This protocol describes a search for the biaxial strain in the (001) plane at which the mean nearest-neighbour distance of Si5Pb3 (Pmm2) equals 2.5228 Å within 0.0020 Å. All runs use r2SCAN in the unnamed plane-wave code. In this protocol, the allowed settings are fixed to -2, -1, 0, +1 and +2 %. Intermediate settings cannot be run.

At 0 %, the first calculation gives 2.5027 Å. Known from physics: stretching a crystal usually moves its atoms apart. With the current value too low, the search moves to +2 % and obtains 2.5229 Å. The result is within the tolerance, which completes the search. In total we made two runs.